Search over biaxial strain in the (001) plane for a chosen mean nearest-neighbour distance of HfO2 (Pca2_1)

Question: at which biaxial strain in the (001) plane does the mean nearest-neighbour distance of HfO2 (Pca2_1) reach 2.070 Å, within 0.001 Å? I answer it with PBEsol calculations in VASP. The settings available to me are 0, +1, +2 and +3 %, and no others.

Starting point: +2 %, giving 2.067 Å. The last result is too low, and stretching a crystal usually moves its atoms apart. I therefore chose +3 % as the next setting. Result: 2.070 Å. That is inside the tolerance, and I need no further runs.